At which strain along [1-100] under uniaxial stress does the electron mean free path at 300 K of Ru (hcp) come to 7.70 nm within 0.05 nm? This was determined from a series of r2SCAN calculations performed with the unnamed plane-wave code. Runs are available at 0, +1.2, +2.4 and +3.6 % and at no other settings.

We began at 0 %, which yields 8.69 nm. Since the first run was made at an extreme setting and the value obtained was too high, the remaining settings all lie on one side. Of these, +2.4 % is the next, and it gives 8.10 nm. A straight line through the last two runs reaches the target at about +4.0 %. The nearest available setting is +3.6 %, which gives 7.70 nm. As this falls within the tolerance, the search stops, having taken three runs in total.